## Finding a crystal with a chosen band gap among crystals that contain lead

We have 11 crystals that contain lead. We want one with a band gap of 3.44 eV, give or take 0.10 eV. Each candidate is calculated in turn, using PBEsol0 in VASP. A note on structures. These were relaxed with r2SCAN before the calculations here.

The mean atomic mass needs no new calculation. Here are the known values for all candidates.

```
candidate                  mean atomic mass (u)
HfTiPb2O6 (P4/mmm)                        73.68
Si3PbO8 (Immm)                            34.95
BaZr2PbO6 (Amm2)                          62.30
SiPbO4 (I4_1md)                           49.88
Cd4Pb2Se3S3 (P3m1)                        99.76
MgWPb2O6 (Fm-3m)                          71.85
HgPbTeSe (R3m)                           153.59
PbTiO3 (cubic perovskite)                 60.61
CdPbTeSe (R3m)                           131.55
BaTi2PbO6 (Amm2)                          53.63
BaSn2PbO6 (Amm2)                          67.79
```

Here a rule from crystals that contain lead helps. As the mean atomic mass goes up, the band gap mostly goes down in these crystals. We choose accordingly.

1. Our first calculation is for BaZr2PbO6. It gives 5.37 eV.
2. Since the value exceeds the target, the next candidate should have a higher mean atomic mass. This is Cd4Pb2Se3S3, at 99.76 u, which yields 2.58 eV.
3. To bring the value up, the next candidate has a lower mean atomic mass: HfTiPb2O6 (73.68 u). The result is 3.50 eV.

That is our crystal. In total we made three runs.